The task is to find which of 9 crystals of space group I4_1md has a minimum direct gap of 1.3 eV, within 0.1 eV. The minimum direct gap is calculated one candidate at a time with r2SCAN in VASP.

Earlier calculations give the mean nearest-neighbour distance for every candidate, listed here:

```
candidate  mean nearest-neighbour distance (Å)
BaPdTe                                  2.9871
SiCO4                                   1.4106
Al2Te3                                  2.6071
In2Te3                                  2.7755
SrPdTe                                  2.9063
Al2TeS2                                 2.3361
In2TeS2                                 2.5323
HfSiO4                                  1.8036
Ga2TeS2                                 2.3495
```

A helpful pattern from earlier work on crystals of space group I4_1md is that those with a larger mean nearest-neighbour distance mostly have a smaller minimum direct gap. We can use that to decide which candidate to try.

Starting with Ga2TeS2, the calculated minimum direct gap is 2.6 eV. Too high, so the next choice is a crystal whose mean nearest-neighbour distance is larger. That is In2Te3, at 2.7755 Å, and it comes out at 1.7 eV. A linear estimate from the last two runs gives a mean nearest-neighbour distance of roughly 2.9648 Å. The nearest crystal still available is BaPdTe (2.9871 Å), with a result of 0.5 eV. A straight line through the last two results puts the target at a mean nearest-neighbour distance of about 2.8460 Å. Of the crystals left, SrPdTe comes nearest (2.9063 Å), and it gives 0.6 eV. So the search ends here with no hit. It is worth seeing how that conclusion is reached. The results and the guiding rule together say the wanted crystal should have a mean nearest-neighbour distance between 2.7755 Å and 2.9063 Å, and when I checked the candidates we had not run yet, none of them fell between those values. The closest result was In2Te3's, at 1.7 eV.